Target for this series: a birefringence of -0.0053 for SnCO4 (I-4), within 0.0030, by adjusting the biaxial strain in the (001) plane. Calculations are done with PBE in VASP. Calculations could be carried out only at the following settings: -2.4, -1.2, 0, +1.2 and +2.4 %.

The series began at 0 %, with a result of 0.0124. As the value is too high and the direction is not yet known, a second point was calculated at −1.2 %. The result was 0.0290. A straight line through the last two runs reaches the target at about +1.3 %. The nearest available setting, +1.2 %, gave -0.0048. The target is thus met within the tolerance, and the search concludes.